# Search for a given transverse speed of sound among crystals that contain aluminium

Among 16 crystals that contain aluminium, one with a transverse speed of sound of 1.309 km/s, within 0.100 km/s, was sought. Candidates were calculated one after another with PET-OMAD-S, using UPET. Earlier calculations had given the mean nearest-neighbour distance for each candidate, listed in the table below.

| candidate | mean nearest-neighbour distance (Å) |
|---|---|
| TaAl7Rh3W (P312) | 2.6658 |
| Al3GaIn4N8 (P3m1) | 1.9747 |
| Al3GaO6 (R3) | 1.8736 |
| AlCuSe2 (I-42d) | 2.3962 |
| ScAlN2 (P4/mmm) | 2.1430 |
| Ta2Al5Cu (P4/mmm) | 2.6879 |
| Al3As2P (Cc) | 2.4003 |
| AlBSbP (R3m) | 2.1400 |
| Sc2AlNi3 (P-3m1) | 2.5804 |
| Al2CoRu (P4/mmm) | 2.5167 |
| Al3Sn (P6_3/mmc) | 2.9068 |
| Al2In3P4N (R3m) | 2.3089 |
| Zr4AlCd (P-6m2) | 2.8403 |
| Al2AsP (Cm) | 2.3908 |
| Sc4AlN5 (Immm) | 2.1656 |
| Hf3AlC (Cmcm) | 2.3786 |

Earlier results for crystals that contain aluminium showed that those with a larger mean nearest-neighbour distance mostly had a lower transverse speed of sound, and this guided the choice of candidates. First, Sc2AlNi3 was taken, giving a transverse speed of sound of 2.769 km/s. To bring the value down, Al3Sn was calculated next, its mean nearest-neighbour distance being 2.9068 Å and thus larger. The result was 1.344 km/s. As this crystal met the target of 1.309 km/s, it was taken as the result of the search.